For 11 crystals that contain phosphorus, the density is calculated successively with PBE in VASP until one is found with a value of 4.43 g/cm³, within 0.10 g/cm³.

The candidates and their known values of the mean atomic mass are presented in the following table.

```
candidate  structure  mean atomic mass (u)
GaP             C222                 50.35
GaP4            Cmmm                 38.72
Ga4AsP3           Pm                 55.84
MoP             Cmmm                 63.46
BP            P4_132                 20.89
YP3           I4/mmm                 45.46
Al4BSbP2       I-42m                 37.81
LiIrP4         F-43m                 53.84
SnP2            R-3m                 60.22
Al3BP4         P-4m2                 26.96
BePdP3          P4mm                 41.67
```

Prior results for crystals that contain phosphorus suggest that the density is mostly higher where the mean atomic mass is higher, and the search makes use of this relation. The first candidate is Al3BP4, and its density comes out at 2.43 g/cm³. The value lies below the target. The next candidate is therefore YP3, with a higher mean atomic mass of 45.46 u, and its calculation yields 4.20 g/cm³. A straight line through the last two results places the target at a mean atomic mass of about 47.86 u. Among the remaining candidates, GaP comes nearest, with 50.35 u, and gives 4.41 g/cm³. This crystal thus satisfies the condition of the search, which ends here.